Finding the biaxial strain in the (110) plane at which Al3GaIn2P6 (P-4m2) reaches a chosen band gap

At what biaxial strain in the (110) plane does the band gap of Al3GaIn2P6 (P-4m2) come to 1.36 eV, within 0.01 eV? Calculations with optB88-vdW in SIESTA will settle this. Before these calculations, the structures had been relaxed with a different method, PBEsol. The calculations are limited to a fixed set of settings, namely -3, -2, -1 and 0 %, and no values in between are available.

Starting at -1 %, we find 1.54 eV. The value is above the target. With a single point the direction is not yet known, so a second run follows at -3 %. It gives 1.36 eV. This is within the tolerance, and the search is complete after two runs.